Screening crystals that contain silver by bulk modulus

This entry follows a search among 12 crystals that contain silver for a bulk modulus of 80.37 GPa, to within 4.00 GPa. Each candidate was calculated in turn with PBEsol in the unnamed code. For reference, here is the volume per atom of every candidate, taken from previous calculations.

```
candidate              volume per atom (Å³)
Ba2Ag2AsP (P-6m2)                      25.9
AgAuSn2 (P-3m1)                        22.6
CuAg5Sn6 (R-3)                         21.8
CuAgPt (half-Heusler)                  16.2
Zn2AlAgSO3 (Cm)                        13.7
Al3NiAg2 (P4/mmm)                      14.5
Ga2Cu3Ag (P3m1)                        13.7
InAg2Sb (P-6m2)                        22.4
Ti3Co4Ag (R-3m)                        12.6
AlAgSiS4 (I-4)                         21.4
In2AgAuO4 (P-6m2)                      14.6
Ga2CuAgTe2Se2 (C2)                     25.5
```

Earlier results for crystals that contain silver show that those with a larger volume per atom mostly have a lower bulk modulus. This guides the choice of the next candidate.

A first calculation for CuAgPt yields a bulk modulus of 146.59 GPa. Too high, so we looked for a larger volume per atom. The choice is AgAuSn2, whose volume per atom is 22.6 Å³, and the result is 79.82 GPa. This crystal meets the target of 80.37 GPa and is the one we wanted. The search took two runs.